Goal: the strain along [111] under uniaxial stress that brings the volume per atom of ZnTe (zinc blende) to 27.750 Å³, within 0.020 Å³. Each run is a calculation with LDA in SIESTA. The calculations can be set up at -1.6, -0.8, 0, +0.8 and +1.6 %, and at no other settings.

At +0.8 % the result is 27.839 Å³.

The value so far is too high. Since stretching a crystal usually gives it more volume, the next run moves to 0 %, which gives 27.738 Å³.

The result is within the tolerance, so no further runs are needed. The search took two runs in total.

Interpolated between the runs, 27.750 Å³ exactly corresponds to roughly +0.095 %.